## Adjusting the biaxial strain in the (110) plane to give ScNbSn4 (I422) a chosen in-plane stress

Here I looked for the biaxial strain in the (110) plane that gives ScNbSn4 (I422) an in-plane stress of -2.3 GPa, allowing a deviation of 0.2 GPa. All runs used PBEsol in VASP. Since the calculations can only be done at -1.5, -0.75, +0.75 and +1.5 %, the question really comes down to which of these settings gets closest.

Starting at +0.75 %, the value is 1.1 GPa. The current result is too high, and more stretching needs more tensile stress. Putting those two together, the next setting to try was -1.5 %. It gave -2.4 GPa. Since this is within the tolerance, the search is finished, with two runs in total. By interpolation between the runs, the setting for exactly -2.3 GPa is about -1.436 %.